**Determination of the biaxial strain in the (0001) plane giving a set density for Ga2SeS (P-6m2)**

Question: at which biaxial strain in the (0001) plane does the density of Ga2SeS (P-6m2) reach 4.57 g/cm³, within 0.02 g/cm³? Answered by calculations with r2SCAN+rVV10 in VASP 6.6.1. Only the settings -3.6, -2.4, -1.2 and 0 % are available for calculation.

First run, at 0 %: 4.52 g/cm³. Result so far: too low. Known relation: stretching a crystal usually lowers its density. Next setting accordingly: −2.4 %. Value: 4.68 g/cm³. By a straight line through the last two points, the target lies at about −0.8 %. Next run at −1.2 %, the nearest possible setting, gives 4.60 g/cm³. Search ended without a match. Adjacent settings −1.2 % and 0 % bracket 4.57 g/cm³, yet neither is within the tolerance. The nearer result is that of −1.2 %, 4.60 g/cm³. By linear interpolation, the target would be reached at about −0.8 %.